For LaYO3 (P3m1), we search for the pressure that brings the mean nearest-neighbour distance to 2.309 Å, within 0.001 Å. Each run uses PET-MAD-S 1.6 in UPET. The available runs use 0, 1.5, 3 and 6 GPa, and nothing lies in between.

The search begins at 0 GPa, which gives 2.334 Å. At this point the value is too high. The next run uses 1.5 GPa, because pressure usually brings the atoms closer together, and it gives 2.327 Å. A linear estimate from the last two runs puts the target near 5.4 GPa. We run the nearest available setting, 6 GPa, and obtain 2.309 Å. The result falls within the tolerance, which completes the search.